I ran MACE-MPA-0 in MACE to find the strain along [1-100] under uniaxial stress at which Ti5NbC3N3 (P3m1) reaches a mean nearest-neighbour distance of 2.1274 Å. The tolerance was 0.0020 Å. Any run would have to use one of -3, -2, -1 and 0 %.

The first run, at 0 %, gives 2.1438 Å. Right now the value is too high. Since stretching a crystal usually moves its atoms apart, I moved to -1 %. The value there is 2.1332 Å. A linear estimate through the last two runs points to about -1.5 %. -2 % is the nearest setting available, and it gives 2.1232 Å. The target of 2.1274 Å lies between the results for -2 % and -1 %. These two are neighbouring settings. Neither result is within the tolerance. The closer one is -2 %, with 2.1232 Å. A straight line between the two results would reach the target at about -1.6 %.